Finding the thickness of a film with (110) faces that gives YScN2 (P4/mmm) a target electron affinity

We ask at which thickness of a film with (110) faces the electron affinity of YScN2 (P4/mmm) reaches 2.749 eV, within 0.007 eV. We answer this with PBE calculations in SIESTA 5.4.2. Calculations are available only at 7.1, 11.8, 16.5 and 21.3 Å.

The first run, at 16.5 Å, gives 2.886 eV. The first value is too high. To learn which way to move, we run at 7.1 Å. This gives 2.745 eV. The search is complete after two runs, as this result lies within the tolerance.